The question in this part is which of 11 crystals that contain titanium has a Young's modulus of 78 GPa, within 7 GPa, where the Young's modulus is calculated for one candidate at a time with MACE-MPA-0+D3(BJ) in MACE.

The formation energy of each candidate is already known from earlier calculations and is listed in the table below.

```
candidate   structure  formation energy (eV/atom)
Ba2TiSnO6       Fm-3m                       -2.89
Ti2AlCuO6          R3                       -2.73
Mg2TiGeO6          R3                       -2.76
ZrHf2TiS8        P2/m                       -1.59
Ba3Ti2SnO9       Amm2                       -3.03
Ti2SnPbO6        I4mm                       -2.51
Ba2CaTi3O9       Cmmm                       -3.31
HfTiSn2S8        C2/m                       -1.01
HfTiAl4O10       Amm2                       -3.30
HfTiPb2O6        Amm2                       -2.65
TiSn3Se8        P-3m1                       -0.57
```

The choice of candidates was guided by earlier results for crystals that contain titanium, which show that those with a higher formation energy mostly have a lower Young's modulus.

1. The first candidate is Ba3Ti2SnO9, whose Young's modulus comes out as 197 GPa.
2. As this is too high, a crystal with a higher formation energy was needed, so ZrHf2TiS8 (formation energy of -1.59 eV/atom) came next and gave 65 GPa.
3. The result is too low, which points to a lower formation energy. The next candidate is therefore Ti2SnPbO6, with a formation energy of -2.51 eV/atom, and it gives 81 GPa.

As this falls within the allowed deviation from 78 GPa, this crystal is the one that was sought, and the search stopped here.